We have 13 films with (10-10) faces and want one with a surface energy of 1.394 J/m², allowing 0.090 J/m². Calculations with PET-OMat-S in UPET are made for one candidate at a time. For each candidate, the table lists the mean nearest-neighbour distance from earlier calculations.

| candidate | crystal structure | film | mean nearest-neighbour distance (Å) |
|---|---|---|---|
| YAgPb(10-10) | P-62m | 19.6 Å | 3.00 |
| TiCuSn(10-10) | P6_3mc | 3.8 Å | 2.67 |
| RbC8(10-10) | P6/mmm | 8.6 Å | 1.61 |
| Sr4Se3S(10-10) | R-3m | 5.0 Å | 2.93 |
| IrRu(10-10) | P-3m1 | 4.7 Å | 2.61 |
| ZrTi2N3(10-10) | P-3m1 | 5.4 Å | 1.96 |
| LiTiS2(10-10) | P-3m1 | 14.7 Å | 2.44 |
| NaLi6Sc(10-10) | R-3m | 7.2 Å | 2.95 |
| CoPt(10-10) | R-3m | 4.6 Å | 2.45 |
| ScInN2(10-10) | R-3m | 4.7 Å | 2.12 |
| NiS(10-10) | NiAs type | 11.8 Å | 2.34 |
| Ta2VC3(10-10) | P-3m1 | 5.4 Å | 2.01 |
| Nb2CN(10-10) | R-3m | 5.4 Å | 2.05 |

Earlier results for films with (10-10) faces show that those with a larger mean nearest-neighbour distance mostly have a lower surface energy. We use this to guide the choice.

Our first candidate, ZrTi2N3(10-10), has a surface energy of 2.510 J/m². The value lies above the target. Moving to a larger mean nearest-neighbour distance, we calculate CoPt(10-10), whose mean nearest-neighbour distance is 2.45 Å, and get 1.971 J/m². The last two results, joined by a straight line, reach the target at a mean nearest-neighbour distance of roughly 2.97 Å. NaLi6Sc(10-10), with 2.95 Å, is the nearest candidate left, and its result is 0.417 J/m². A straight line through the last two results puts the target at a mean nearest-neighbour distance of about 2.64 Å. Among the crystals left, TiCuSn(10-10) comes nearest, with 2.67 Å, and it gives 1.371 J/m². That is close enough to the target of 1.394 J/m², so this crystal is our answer.